Using CP2K with PBEsol, we change the pressure for Ru (hcp) until its lattice parameter a lies within 0.0010 Å of 2.6817 Å. Calculations are limited to the settings 0, 2, 4 and 8 GPa.

At 0 GPa, the first result is 2.7022 Å. The current result is too high. Because pressure usually shortens the lattice parameters, the step goes to 2 GPa. It gives 2.6969 Å. A straight line through the last two runs reaches the target near 7.7 GPa. The nearest available setting is 8 GPa, which gives 2.6818 Å. The result is close enough to 2.6817 Å, and the search ends here.

For reference, the following table collects the runs described above in the order in which they were made.

```json
[
  {"pressure (GPa)": 0, "a (Å)": 2.7022},
  {"pressure (GPa)": 2, "a (Å)": 2.6969},
  {"pressure (GPa)": 8, "a (Å)": 2.6818}
]
```